We look for the biaxial strain in the (0001) plane that brings the density of Al2PN (R3m) to 2.757 g/cm³, within 0.010 g/cm³, calculating each setting with LDA in GPAW. Only the settings -2.4, -1.2, 0, +1.2 and +2.4 % are available, so the search is limited to these values.

We start at 0 % and get 2.805 g/cm³.

Our value is too high, and stretching a crystal usually lowers its density. The search therefore moves to +2.4 %, where we get 2.704 g/cm³.

Following a straight line through the two latest results, the target should lie near +1.1 %. The run at +1.2 %, the nearest setting, gives 2.754 g/cm³.

That is within the tolerance, and the search ends after three runs.

All runs so far are collected in the following table, in chronological order.

```
strain (%)	density (g/cm³)
0	2.805
2.4	2.704
1.2	2.754
```